Finding the biaxial strain in the (0001) plane at which Ga2AsN (P3m1) reaches a given density

Using PET-MAD-S 1.6 in UPET 0.3.1, we search for the biaxial strain in the (0001) plane at which the density of Ga2AsN (P3m1) lies within 0.02 g/cm³ of 5.68 g/cm³. In this exercise the calculations can be carried out only at the settings -2.4, -1.2, 0, +1.2 and +2.4 %, so the answer must be chosen from among these values.

We begin at −1.2 % and obtain 5.78 g/cm³.

At this stage the value is too high. It is known that stretching a crystal usually lowers its density, and so the setting 0 % should bring the value closer to the target. The run gives 5.68 g/cm³.

This falls within the tolerance, and with it the search ends after two runs in all.